At which biaxial strain in the (001) plane does the maximum atomic spin moment of Ba2Mn2BiSb3 (I4mm) reach 3.866 μB, within 0.006 μB? Calculations with PBE in VASP answer this. The available settings are -3, -1.5, 0, +1.5 and +3 %. No others can be used.

A first run at 0 % gives 3.817 μB.

This value is too low. With only one run, the direction is open. A second run at +3 % gives 3.867 μB.

This meets the target of 3.866 μB within the tolerance. The search ends after two runs.